Screening crystals that contain lanthanum for a chosen Debye temperature

Goal: among 10 crystals that contain lanthanum, find one whose Debye temperature is 452 K within 7 K. Calculations use PBEsol in the unnamed plane-wave code, one crystal at a time. Earlier calculations give the mean nearest-neighbour distance of each candidate. They are listed below.

```
candidate  structure  mean nearest-neighbour distance (Å)
La3YO          Pm-3m                                2.758
LaInSe3         Pnma                                2.752
La2SnPbO6        R-3                                2.179
LaSi2Ge2       P-3m1                                2.574
LaNbO4          C2/c                                1.973
LaCuAuGe2      I-4m2                                2.659
LaScO3         P-6m2                                2.207
LaYAl6         P-6m2                                2.848
LaYSi2O7          C2                                1.756
CaLa2MnO6        R-3                                2.026
```

Earlier results for crystals that contain lanthanum show that a larger mean nearest-neighbour distance mostly goes with a lower Debye temperature. This guides the choice. The first candidate is LaSi2Ge2. Its Debye temperature comes out as 297 K. Since the result is too low, the next candidate has a smaller mean nearest-neighbour distance: LaNbO4, at 1.973 Å, giving 416 K. The linear estimate is a mean nearest-neighbour distance of about 1.791 Å. The closest remaining candidate is LaYSi2O7, at 1.756 Å, which gives 450 K. That is the crystal we were after. The search ends.